We have 13 films with (11-20) faces and want the one whose surface energy is 2.071 J/m², give or take 0.100 J/m². Using PET-OMat-S in UPET 0.3.1, we compute the surface energy candidate by candidate.

Here is the mean nearest-neighbour distance for each candidate, taken from earlier calculations.

```
candidate          crystal structure   film  mean nearest-neighbour distance (Å)
AlCo(11-20)                     R-3m  6.7 Å                               2.4336
CdPbTeSe(11-20)                  R3m  4.4 Å                               2.7221
Mg3Te2S(11-20)                 P-3m1  4.0 Å                               2.5681
GaAlN2(11-20)                    R3m  4.7 Å                               1.8486
GaAlSb2(11-20)                   R3m  8.7 Å                               2.6818
VN(11-20)                    WC type  8.2 Å                               1.9930
ZnCdO2(11-20)                    R3m  8.4 Å                               2.0044
GaIn4As3P2(11-20)                R3m  6.3 Å                               2.5603
HfNbCN(11-20)                    R3m  4.8 Å                               2.1425
Mg3P2(11-20)                   P-3m1  8.3 Å                               2.5471
CaMn2P2(11-20)                 P-3m1  3.7 Å                               2.3898
CoCu2Ag(11-20)                  P3m1  3.9 Å                               2.4585
ZnBe3Se2S2(11-20)                R3m  5.4 Å                               2.1373
```

Earlier results for films with (11-20) faces show that those with a larger mean nearest-neighbour distance mostly have a lower surface energy. We use this to guide the choice.

1. Starting with ZnBe3Se2S2(11-20), we get 0.372 J/m².
2. That is too low, so next we take a crystal with a smaller mean nearest-neighbour distance: GaAlN2(11-20), whose mean nearest-neighbour distance is 1.8486 Å. It gives 2.057 J/m².

Close enough to 2.071 J/m². This crystal is the one we were after.